### Biaxial strain in the (001) plane as a route to a target minimum direct gap in Rb2S (antifluorite)

At what biaxial strain in the (001) plane does the minimum direct gap of Rb2S (antifluorite) reach 2.514 eV within 0.008 eV? Runs with PBE in FLEUR MaX-R8.1 settle this. All structures were first relaxed with PBEsol and then used for these calculations. Calculations are available only at -1.6, -0.8, 0, +0.8 and +1.6 %, so the answer must be chosen from these settings.

A first calculation at +1.6 % yields 2.468 eV.

The value from the first run, made at a limiting setting, falls below the target. The search therefore continues on the only side left, where +0.8 % gives 2.512 eV. With this result inside the tolerance, the search stops.